### The electron affinity of films with (11-20) faces and a search for a target value

Here the question is which of 11 films with (11-20) faces has an electron affinity of 4.6 eV, within 0.1 eV. To answer it, I calculate the electron affinity with PBE in Quantum ESPRESSO, one crystal at a time.

For each candidate, the band gap is known from earlier calculations and is given here.

```
candidate,crystal structure,film,band gap (eV)
AlGaAg2O4(11-20),P-3m1,6.0 Å,1.27
ZnSiN2(11-20),P3m1,7.7 Å,1.08
CuInS2(11-20),P3m1,7.9 Å,0.35
ScGaN2(11-20),P3m1,8.4 Å,1.80
CaCuP(11-20),P6_3/mmc,8.1 Å,0.74
K2HCl(11-20),R-3m,6.4 Å,2.81
Cu3AuSO(11-20),R3m,13.1 Å,0.92
BaSrO2(11-20),R-3m,7.6 Å,1.69
ZnBe3Te2S2(11-20),R3m,9.6 Å,1.79
Al4AsP3(11-20),R3m,7.9 Å,1.32
Li2TaNbO6(11-20),R-3,10.4 Å,3.25
```

For films with (11-20) faces, earlier results suggest that the electron affinity is mostly smaller where the band gap is larger. I let this guide the search.

1. My first calculation is for Al4AsP3(11-20), and it gives 4.3 eV.
2. That is too low, so I turn to a crystal with a smaller band gap: AlGaAg2O4(11-20), whose band gap is 1.27 eV. It gives 4.4 eV.
3. Too low, so the next candidate should have a smaller band gap. I pick ZnSiN2(11-20), with 1.08 eV, which gives 4.2 eV.
4. For ZnSiN2(11-20) the result went against the rule of thumb and away from the target. This tells me that more than the band gap matters, and I go on with the search. Since the value is too low, I choose a crystal with a smaller band gap, namely CaCuP(11-20) at 0.74 eV. Its result is 2.9 eV.
5. I expected CaCuP(11-20) to come closer, but its result moved away from the target. The band gap is clearly not all that counts, so I continue. Since the value is too low, I choose a crystal with a smaller band gap, namely CuInS2(11-20) at 0.35 eV. Its result is 4.6 eV.

This crystal meets the requirement, so no further candidates need to be checked.